### Finding the pressure that gives H4C5 (P2_1/c) the minimum direct gap we want

At which pressure does H4C5 (P2_1/c) reach a minimum direct gap of 5.42 eV, within 0.02 eV? I worked this out with DD-RSH-CAM calculations in VASP. These calculations start from structures that had already been relaxed with HSE06+D3. Keep in mind that the calculations can only be done at 0, 0.5, 1 and 1.5 GPa.

Starting at 0 GPa, the calculation gave 5.54 eV. After the first result came back too high at an end of the range, the search could only go one way. 1 GPa was next in line and returned 5.28 eV. From a linear estimate through the last two runs, the target should be at about 0.46 GPa. At 0.5 GPa, the nearest available setting, the result was 5.41 eV. That was close enough, so the search ended after three runs.